### LuRu3B2 (P6/mmm): choosing the biaxial strain in the (0001) plane to obtain a given in-plane stress

At what biaxial strain in the (0001) plane does the in-plane stress of LuRu3B2 (P6/mmm) come to 6.1 GPa, within a tolerance of 1.0 GPa? This is settled by calculations at the PET-OMat-S level in UPET. Calculations are, however, available only at -3, -1.5, +1.5 and +3 %, so the answer must be drawn from these settings alone.

At -3 %, the calculation yields -13.8 GPa. It is known that more stretching needs more tensile stress. As the result obtained so far is too low, the search moves accordingly to +1.5 %, where the value is 6.0 GPa. This falls within the tolerance, and the search concludes after two runs.